The question addressed is which of 12 crystals that contain tellurium has a Debye temperature of 192.8 K, within 5.0 K. The Debye temperature is calculated one candidate at a time with PET-OMat-S in UPET. For each candidate, the mean nearest-neighbour distance has been determined in earlier calculations. These values are collected in the table below.

| candidate | structure | mean nearest-neighbour distance (Å) |
|---|---|---|
| ZnAgAuGeTe4 | I-4 | 2.702 |
| ZnCd2Te2Se | Imm2 | 2.701 |
| Ge2BiSb3Te8 | Cm | 2.919 |
| CoCuTeSe | R3m | 2.521 |
| Zn3Cd2TeS4 | R3m | 2.446 |
| Pb8Te3SeS4 | Pm | 3.024 |
| Ag4TeS5 | I4/m | 2.604 |
| NiPtTe2 | P-3m1 | 2.711 |
| FeBiTe3 | cubic perovskite | 2.771 |
| Al6Ag2AsP3Te4 | Fmm2 | 2.524 |
| Mg4As2Te | P-6m2 | 2.605 |
| Cd3Hg3Te5Se | P3m1 | 2.832 |

For crystals that contain tellurium, it is known from earlier results that a larger mean nearest-neighbour distance mostly goes with a lower Debye temperature. Candidates are chosen with this in mind.

A first calculation was made for ZnAgAuGeTe4, giving 169.4 K. To bring the result up, a candidate with a smaller mean nearest-neighbour distance is needed. The next calculation is for Mg4As2Te, with a mean nearest-neighbour distance of 2.605 Å, and gives 193.9 K. With this result, the crystal sought is identified, and the search is stopped.